Mean nearest-neighbour distance of MgCd3Se3S (R3m) as a function of thickness of a film with (11-20) faces

Using SevenNet 0.13.0 with SevenNet-l3i5, runs for MgCd3Se3S (R3m) at different values of thickness of a film with (11-20) faces are made until the mean nearest-neighbour distance comes within 0.0020 Å of 2.5270 Å. Of all possible settings, only 4.2, 6.4, 8.5 and 10.6 Å can be used in a run.

Starting point 6.4 Å yields 2.5565 Å. Above target so far. To find out which way to go, the next run is at 8.5 Å and gives 2.5603 Å. Next comes 4.2 Å, on the other side, because the previous step led away from the target. It yields 2.5283 Å. Close enough to 2.5270 Å. Done after three runs.